GaSn11 (Cm): finding the biaxial strain in the (001) plane that gives the wanted density

We want the density of GaSn11 (Cm) to be 6.94 g/cm³, give or take 0.01 g/cm³. The setting we change is the biaxial strain in the (001) plane. Each run is a MACE-MPA-0 calculation in MACE 0.3.16. The calculations can be done at -2.4, -1.6, -0.8 and 0 %. No other settings are available.

The first try is at -1.6 %, and it gives 7.00 g/cm³.

With the value too high, we look to what we know: stretching a crystal usually lowers its density. This points to 0 %, which gives 6.88 g/cm³.

A straight line through the last two runs reaches the target at about -0.80 %. The nearest available setting is -0.8 %. It gives 6.94 g/cm³.

That is within the tolerance, so the search stops here.